Pressure required for a chosen mean nearest-neighbour distance in Y3Pd4 (R-3)

At what pressure does the mean nearest-neighbour distance of Y3Pd4 (R-3) reach 2.846 Å, within 0.001 Å? We answer this with r2SCAN calculations in VASP. We can carry out calculations at 0, 1, 2 and 4 GPa, and at no other settings.

Starting at 0 GPa, we obtain 2.852 Å.

Because pressure usually brings the atoms closer together, a result that is too high calls for a move towards 1 GPa. That run gives 2.846 Å. That meets the tolerance, and the search finishes after two runs.